# A target surface energy among films that contain tin

This search runs through 8 films that contain tin one by one. It stops at a surface energy of 2.075 J/m², within 0.040 J/m². All calculations use MACE-MPA-0 in MACE.

The mean nearest-neighbour distance of every candidate is known from earlier calculations. It is listed below.

| candidate | crystal structure | film | mean nearest-neighbour distance (Å) |
|---|---|---|---|
| ScTaPd2Sn2(11-20) | R3m | 4.5 Å | 2.6299 |
| ZnSnP2(110) | I-42d | 7.9 Å | 2.4190 |
| MgNi2Sn(110) | Heusler | 4.4 Å | 2.6004 |
| CuSn(11-20) | NiAs type | 8.2 Å | 2.6209 |
| Cs2SnI4Br2(110) | Imm2 | 13.7 Å | 3.0518 |
| GeSn2Pb3(010) | Imm2 | 13.9 Å | 2.8246 |
| SnBi(001) | Cmce | 9.7 Å | 3.1277 |
| GeSnO4(001) | P-42_1m | 12.2 Å | 1.9478 |

For films that contain tin, mean nearest-neighbour distance and surface energy tend to move in opposite directions. Earlier results show a larger mean nearest-neighbour distance mostly paired with a lower surface energy. This steers the choice.

Candidate one is SnBi(001). Result: 0.261 J/m². The result is too low. Next is GeSnO4(001), with a smaller mean nearest-neighbour distance (1.9478 Å). It gives 2.086 J/m². The result matches 2.075 J/m². This crystal is the answer.